The task: find, among 9 crystals that contain zirconium, a crystal whose bulk modulus equals 195 GPa to within 2 GPa. SCAN calculations in VASP handle one candidate at a time.

We start from the volume per atom of the candidates, which earlier calculations provide and the following table shows.

| candidate | structure | volume per atom (Å³) |
|---|---|---|
| ZrC | rock salt | 13.0 |
| CaZrAl2O6 | P4/mmm | 9.7 |
| Ba2ZrPbO6 | P4/mmm | 15.2 |
| ZrRu | CsCl type | 17.3 |
| ZrSnO3 | cubic perovskite | 14.2 |
| MgZrAl2O6 | P4/mmm | 9.4 |
| ZrAl2PbO6 | P4/mmm | 10.1 |
| PbZrO3 | cubic perovskite | 14.3 |
| ZrPtGe | half-Heusler | 19.1 |

For crystals that contain zirconium, earlier results link a larger volume per atom mostly to a lower bulk modulus. We pick candidates with this in mind.

1. First we compute MgZrAl2O6 and find a bulk modulus of 221 GPa.
2. The value lies above the target, so the next candidate has a larger volume per atom: ZrC at 13.0 Å³, giving 232 GPa.
3. The rule of thumb fails for ZrC: its result moves away from the target. The volume per atom is not all that counts, and the search continues. Since the value is too high, we choose ZrRu, with a larger volume per atom of 17.3 Å³, and obtain 196 GPa.

That matches the target 195 GPa within the tolerance, and the search stops at this crystal after three runs.